**Determination of the share of Ba replaced by Sr that gives BaTe (rock salt) a specified lattice parameter a**

Calculations with PBEsol in VASP 6.6.1 are used to find the share of Ba replaced by Sr at which the lattice parameter a of BaTe (rock salt) comes to 6.7060 Å, to within 0.0200 Å. Calculations are available only at 0, 25, 50, 75 and 100 %.

A first calculation at 25 % yields 6.8712 Å.

The value is too high, and one run alone does not indicate the direction of change. A second run at 75 % is therefore made, giving 6.7090 Å. With this result inside the tolerance, the search is complete after two runs.